This experiment determines, with r2SCAN+D3(BJ)-ATM in the unnamed code, the share of Ga replaced by Re at which GaN (wurtzite) has a lattice parameter a within 0.0010 Å of 3.1957 Å. The available settings are limited to 0, 2.78, 4.17 and 6.25 %, and each run uses one of these.

At 0 % the first result is 3.1766 Å. Since the result at the extreme setting was already too low, the search continues on the one remaining side with 4.17 %, which gives 3.1898 Å.

A straight line through the last two runs reaches the target at about 6.0 %. The nearest available setting is 6.25 %, which gives 3.1960 Å. With this result inside the tolerance, the search is concluded.